Finding a crystal with a specified formation energy among crystals that contain magnesium

The search is for a crystal among 11 crystals that contain magnesium whose formation energy is -0.8631 eV/atom within 0.0700 eV/atom. Calculations with PBEsol in VASP are done for one candidate at a time. Values of volume per atom known from earlier calculations are listed below for each candidate:

```
candidate            volume per atom (Å³)
Mg2H3F (Imma)                        10.3
Mg5Cd3 (Pmm2)                        21.3
MgBi2O6 (Pmn2_1)                     13.4
Mg5ZnSe6 (C2/m)                      19.9
Mg2SnH2O5 (Imm2)                     13.9
Mg3CdSi2Ge2N8 (P1)                   11.5
MgHg2Te3 (I-4m2)                     34.2
Mg3Zn3TeSe3S2 (Pm)                   24.0
MgCd (WC type)                       21.0
Mg2AgSn2 (I4_1/amd)                  23.1
LiMg2Co3O8 (R3m)                      9.5
```

For crystals that contain magnesium, earlier results show that a larger volume per atom mostly goes with a higher formation energy. This was used to guide the choice.

1. The first candidate is Mg2H3F, for which a formation energy of -1.0296 eV/atom is obtained.
2. The value is too low. A candidate with a larger volume per atom, Mg3CdSi2Ge2N8 at 11.5 Å³, was calculated next and yields -0.8531 eV/atom.

The search therefore stops here, since this is the crystal that was sought.